At which biaxial strain in the (0001) plane would the maximum zone-centre phonon frequency without LO shift of Si3Ge (R3m) come to 405.4 cm⁻¹, within 4.0 cm⁻¹? We answered this with GFN1-xTB runs in tblite. Only the settings 0, +1.5, +3 and +4.5 % were accessible to the calculations.

Starting at +3 %, we obtained 397.9 cm⁻¹. As the value was too low and the direction unclear, we made a second run at +1.5 %. The result was 417.7 cm⁻¹. No setting met the tolerance. The target of 405.4 cm⁻¹ lay between the results for +1.5 % and +3 %, which are neighbouring settings, but neither was close enough. The closest was +3 %, at 397.9 cm⁻¹, and a straight line between the two results reached the target at about +2.4 %.